### Matching a target minimum direct gap within crystals that contain aluminium

The task is to find, among 10 crystals that contain aluminium, one with a minimum direct gap of 5.623 eV ± 0.100 eV. The candidates are calculated one after another with HSE06+D3(BJ) in VASP. The structures used here come from an earlier relaxation with PBEsol.

The search is guided by the mean atomic mass, which is known for all candidates:

```
candidate     structure  mean atomic mass (u)
Al3BAs4             R3m                    49
AlInCu2Te4          I-4                    97
AlAs        zinc blende                    51
AlInO3              R3c                    38
AlGa2N3            P3m1                    35
AlN            wurtzite                    20
AlP            wurtzite                    29
AlSb           wurtzite                    74
AlAs           wurtzite                    51
AlGaCu2O4         P-3m1                    36
```

For crystals that contain aluminium, earlier results suggest that a higher mean atomic mass usually comes with a smaller minimum direct gap, so the choice follows that trend.

The first candidate is AlGa2N3. Its minimum direct gap comes out as 3.656 eV.

The result is below the target. The next candidate should have a lower mean atomic mass, and AlN (mean atomic mass 20 u) gives 5.562 eV.

Its result lies within the tolerance, so this is the crystal that was looked for.